### Finding the biaxial strain in the (001) plane that gives RbHgF3 (cubic perovskite) a chosen minimum direct gap

The task is to find the biaxial strain in the (001) plane at which RbHgF3 (cubic perovskite) has a minimum direct gap of 3.21 eV, to within 0.02 eV. The calculations use r2SCAN in Quantum ESPRESSO 7.5. These calculations start from structures that had already been relaxed with PBE. Only the following settings are available for runs: 0, +1, +2 and +3 %.

We begin at +1 % and obtain 3.10 eV.

The first value lies below the target. To learn which way to move, we add a run at +2 %, giving 2.98 eV.

The linear estimate from the last two runs is about +0.1 %. The nearest setting we can use is 0 %, and it yields 3.21 eV.

We have reached the target of 3.21 eV within the tolerance, which ends the search.